Among 11 crystals of space group Pmma, the one sought has a density of 13.391 g/cm³, allowing 0.300 g/cm³. Its density is obtained candidate by candidate with PBEsol in the unnamed code.

The mean atomic mass of each candidate is already known:

```
candidate  mean atomic mass (u)
LaHfNO2                    72.7
ZrTaN2                     75.0
FeNi                       57.3
WTeO6                      50.9
CoNiSn2                    88.8
TiIr                      120.0
TiAl                       37.4
IrW                       188.0
LaZrNO2                    55.2
LaTiNO2                    46.6
AgMo                      101.9
```

The choice is guided by earlier results for crystals of space group Pmma: those with a higher mean atomic mass mostly have a higher density.

LaTiNO2 comes first. Its density is 6.412 g/cm³. The value is below the target. A candidate with a higher mean atomic mass, AgMo at 101.9 u, gives 10.714 g/cm³. Linear estimate: a mean atomic mass near 136.3 u. The closest remaining candidate is TiIr, at 120.0 u, with a result of 13.575 g/cm³. With this result, the crystal sought has been found, and the search stops after three runs.